The task is to find, among 14 crystals that contain silicon, one with a maximum zone-centre phonon frequency without LO shift of 995.8 cm⁻¹, give or take 30.0 cm⁻¹. Candidates are calculated one by one with PBE+D3(BJ) in VASP. The mean atomic mass of each candidate is already known, and is listed below.

| candidate | structure | mean atomic mass (u) |
|---|---|---|
| SiPbS4 | P-4m2 | 60.6 |
| HfSiS | P4/nmm | 79.5 |
| SiPbCS | R3m | 69.8 |
| HfSiSe | P4/nmm | 95.2 |
| SiS2 | I-42d | 30.7 |
| SiO2 | I4/mcm | 20.0 |
| Ti2SiO2 | I-4m2 | 31.2 |
| HfSiTe | P4/nmm | 111.4 |
| SiPbAs2 | R3m | 96.3 |
| Mg2SiSe6S | R3 | 58.3 |
| SiSe2 | Ibam | 62.0 |
| SiTe2 | Ibam | 94.4 |
| SiPBr | Ima2 | 46.3 |
| SiS2 | P2_1/c | 30.7 |

For crystals that contain silicon, past results indicate that the mean atomic mass and the maximum zone-centre phonon frequency without LO shift tend to move in opposite directions. A higher mean atomic mass therefore points to a lower maximum zone-centre phonon frequency without LO shift, which informs the next choice. Beginning with SiPbAs2, we obtain a maximum zone-centre phonon frequency without LO shift of 438.1 cm⁻¹. That is too low, so the next candidate should have a lower mean atomic mass: SiO2, with 20.0 u. It gives 1015.6 cm⁻¹. This is the crystal being sought, so the search ends here.